The Young's modulus of crystals of four elements: a screening for a specified value

From a set of 10 crystals of four elements, a crystal with a Young's modulus of 549 GPa, within 9 GPa, is to be found. For this, LDA calculations in CP2K are carried out on one candidate after another.

Earlier calculations provide the volume per atom for every candidate. These values are given in the following table.

| candidate | structure | volume per atom (Å³) |
|---|---|---|
| TiVCN | P4/mmm | 8.88 |
| Zn2Hg2SeS3 | P3m1 | 22.30 |
| AlGa2In3Sb6 | P31m | 30.83 |
| CdSnTeSe | Pm | 26.32 |
| Zn2GaPN4 | I-4 | 10.36 |
| AlInSbN | R3m | 20.83 |
| Cd2Hg2SeS3 | P3m1 | 25.40 |
| ZnCd4Se2S3 | Imm2 | 24.26 |
| GaTlGe2Te2 | R3m | 28.60 |
| LaSc2S4I | P4/mmm | 29.05 |

Earlier results show a trend for crystals of four elements: those with a larger volume per atom mostly have a lower Young's modulus. Candidates are chosen with this in mind.

1. The search starts with AlInSbN, for which the calculation gives 66 GPa.
2. Because the result lies below the target, the choice falls on a crystal with a smaller volume per atom, namely TiVCN (8.88 Å³). The calculated value is 547 GPa.

This crystal is therefore the one sought, and the search ends here.